The density of states near the Fermi level of Rh3Mo2 (P-3m1) as a function of the pressure

At which pressure does the density of states near the Fermi level of Rh3Mo2 (P-3m1) reach 1.27 states/eV per atom, within 0.01 states/eV per atom? We answer this with a series of PBEsol calculations in GPAW. Runs were possible at 0, 5, 10, 15 and 20 GPa and at no other settings, which limits the question to these points.

We begin at 0 GPa, which yields 1.32 states/eV per atom. With the first run at a limit of the range and its value too high, the search could move in one direction only. It turned next to 5 GPa, and the result was 1.29 states/eV per atom. From the last two runs, a linear estimate puts the target at roughly 8.3 GPa. At 10 GPa, the closest setting available, the result is 1.27 states/eV per atom. The value is therefore acceptable, and the search concludes after three runs in total.

All of these runs are collected in the following table in the order in which they were carried out.

```
pressure (GPa)  DOS within 0.2 eV of the Fermi level (states/eV per atom)
0                                                                    1.32
5                                                                    1.29
10                                                                   1.27
```